Searching crystals that contain gallium for a given band gap

The question is which of 17 crystals that contain gallium reaches a band gap of 0.440 eV, give or take 0.100 eV. Each candidate gets its own WC calculation in SIESTA. The atomic positions and cells were relaxed with PBEsol first. What we do know up front is the mean atomic mass of every candidate:

| candidate | mean atomic mass (u) |
|---|---|
| Y2GaInO6 (P-6m2) | 46 |
| Ga5SbAs2P2 (Imm2) | 68 |
| AlGaCu2O4 (P-3m1) | 36 |
| GaIn3P4 (P-43m) | 67 |
| AlGa2Sb2As (P3m1) | 81 |
| MgGaInO4 (R3m) | 39 |
| Al2GaN3 (P3m1) | 28 |
| Ga3Sb2As (Imm2) | 88 |
| GaN (zinc blende) | 42 |
| LaGaO3 (cubic perovskite) | 51 |
| Ga2Ag2SeS3 (P1) | 66 |
| ZnGa2O4 (spinel) | 38 |
| ScGa3 (Cu3Au type) | 64 |
| GaIn4Sb5 (R3m) | 114 |
| AlGa2SbN2 (P3m1) | 53 |
| GaAu4Sb (R3) | 163 |
| Al3GaO6 (R-3) | 25 |

So to pick the next candidate, we lean on what earlier results show for crystals that contain gallium: those with a higher mean atomic mass mostly have a smaller band gap.

Our first calculation is for GaN, and it gives 1.812 eV. Since the result is above the target, we pick Ga5SbAs2P2 with its higher mean atomic mass of 68 u. That gives 0.458 eV. So Ga5SbAs2P2 is our crystal, with 0.458 eV. That took two runs.